To pin down the strain along [001] under uniaxial stress at which AlAs (zinc blende) had a volume per atom of 23.170 Å³, within 0.030 Å³, a series of r2SCAN runs was made in VASP. Only a fixed set of settings was available for the simulations: 0, +1.5, +3 and +4.5 %.

Starting at 0 %, the calculation returned 22.862 Å³. The value so far was too low. Since stretching a crystal usually gives it more volume, the next run used +1.5 %, which gave 22.987 Å³. Fitting a straight line to the last two runs gave an estimate of about +3.7 %. The closest available setting was +3 %, and it yielded 23.116 Å³. Since the last step had not gone far enough, a run at +4.5 % followed. It gave 23.252 Å³. The search ended without a match. Between +3 % and +4.5 %, adjacent in the list of settings, the result passed through 23.170 Å³, but neither run was close enough. The nearer result belonged to +3 %, at 23.116 Å³. Drawing a straight line between the two suggested the target would be reached at roughly +3.6 %.